Which pressure puts the mean nearest-neighbour distance of ZrTiGe2O6 (Pmm2) at 1.940 Å, allowing 0.001 Å either way? Runs with PBEsol in GPAW 26.7.0 provide the answer. The calculations could be run only at 0, 3, 6 and 12 GPa.

A first run at 0 GPa returns 1.944 Å. So far the value is too high. Physics tells us that pressure usually brings the atoms closer together. That points the search toward 6 GPa. The run there gives 1.934 Å. By a linear estimate, the target lies near 2.4 GPa. The next run uses the closest setting, 3 GPa. It returns 1.940 Å. This meets the target closely enough, and the search ends.